Tuning the volume per atom of ZrHfTa2Te8 (P2/m) by strain along [010] under uniaxial stress

We searched for the strain along [010] under uniaxial stress that brought the volume per atom of ZrHfTa2Te8 (P2/m) to 28.748 Å³, to within 0.040 Å³, using r2SCAN+D3(BJ) calculations in VASP. Only a fixed set of settings was available for the simulations: -2.4, -1.2, 0, +1.2 and +2.4 %.

At +2.4 %, the starting point, the result was 29.108 Å³. With the current value too high, the search drew on a basic fact: stretching a crystal usually gives it more volume. Following it, the next run was made at 0 % and gave 28.726 Å³. With that, the target of 28.748 Å³ was met, and the search stopped.